Progress on finding the share of Se replaced by S that gives Mg5TeSe4 (I4/m) the wanted Young's modulus

We have been determining, by calculation with PET-OMAD-S in UPET 0.3.1, which share of Se replaced by S gives Mg5TeSe4 (I4/m) a Young's modulus of 102.28 GPa to within 0.50 GPa. The calculations could only be carried out at 25, 50, 75 and 100 %, so the answer has to be read from these settings.

At 100 %, the first calculation returned 108.27 GPa. After the first run, made at an extreme of the range, came out too high, the direction of the search was fixed, and the following run at 50 % produced 102.01 GPa.

That is close enough to the target of 102.28 GPa, and no further runs were needed. The runs suggest, by interpolation, that the precise value of 102.28 GPa would be obtained at around 52.2 %.